### The pressure at which H2C7S6 (P-1) has the wanted minimum direct gap

Which pressure puts the minimum direct gap of H2C7S6 (P-1) at 0.61 eV, within 0.02 eV? Calculations with rVV10 in VASP settle it. Runs are only available at 0, 2, 4 and 6 GPa.

A first run at 0 GPa gives 0.98 eV. The value from the first run, at the edge of the available settings, is too high. That leaves one direction only, and 2 GPa gives 0.79 eV. A straight line through the last two runs reaches the target at about 3.9 GPa. The nearest available setting is 4 GPa, which gives 0.68 eV. The last two runs, joined by a straight line, put the target near 5.3 GPa. The closest available, 6 GPa, gives 0.60 eV. That meets the target of 0.61 eV within the tolerance, so no further runs are needed.

For reference, here are all the runs in the order they were made.

| pressure (GPa) | minimum direct gap (eV) |
|---|---|
| 0 | 0.98 |
| 2 | 0.79 |
| 4 | 0.68 |
| 6 | 0.60 |